We sought the pressure at which the density of Ti3SiC2 (P6_3/mmc) reached 4.615 g/cm³ to within 0.006 g/cm³, using HSE06 calculations in the unnamed plane-wave code. Runs were possible only at 0, 1.5, 3 and 6 GPa.

We started at 6 GPa, which gave 4.713 g/cm³. 3 GPa came next and gave 4.650 g/cm³. It was chosen because the value had been too high and pressure raises the density. Following a straight line through the previous two runs to about 1.3 GPa, we ran at the nearest setting, 1.5 GPa, and obtained 4.617 g/cm³. It was within the tolerance, so the search stopped there.